Locating a target formation energy within a set of crystals of space group R3

Among 12 crystals of space group R3, we searched for one with a formation energy of -1.7005 eV/atom, within 0.0900 eV/atom, calculating one candidate at a time with VASP at the r2SCAN level. From earlier calculations, the mean nearest-neighbour distance is available for all candidates. These values are listed below.

```
candidate      mean nearest-neighbour distance (Å)
SnSbPS6                                       2.34
Ti3Ag2P6TeO24                                 1.63
Li2ZrTeO6                                     1.95
MgCdSn2O6                                     2.07
CuAgAu4Sn6                                    2.75
Sc2FeRuO6                                     2.01
Li2HfTeO6                                     1.94
Zn2GeSnO6                                     1.95
SiGe7                                         2.45
Ag6AsPS6                                      2.31
ZnSn2PbO6                                     2.10
Li2TiTeO6                                     1.92
```

The choice among the candidates is guided by earlier results for crystals of space group R3, in which a larger mean nearest-neighbour distance mostly came with a higher formation energy.

Calculated first, CuAgAu4Sn6 has a formation energy of -0.0696 eV/atom. As the result is too high, Ag6AsPS6 was taken next because of its smaller mean nearest-neighbour distance, 2.31 Å, and it gives -0.1745 eV/atom. With the result above the target, we turned to Li2TiTeO6, whose mean nearest-neighbour distance of 1.92 Å is smaller, and found -2.2508 eV/atom. On a linear estimate from the two most recent results, the target corresponds to a mean nearest-neighbour distance near 2.02 Å. The closest remaining candidate is Sc2FeRuO6, at 2.01 Å. Its result is -2.5476 eV/atom. For Sc2FeRuO6, the result moved away from the target rather than toward it, indicating that more than the mean nearest-neighbour distance is at play. Being too low, this led us to a candidate with a larger mean nearest-neighbour distance, namely ZnSn2PbO6 (2.10 Å), for which the calculation gives -1.6125 eV/atom. The search therefore ends with this crystal, which is the one that was sought.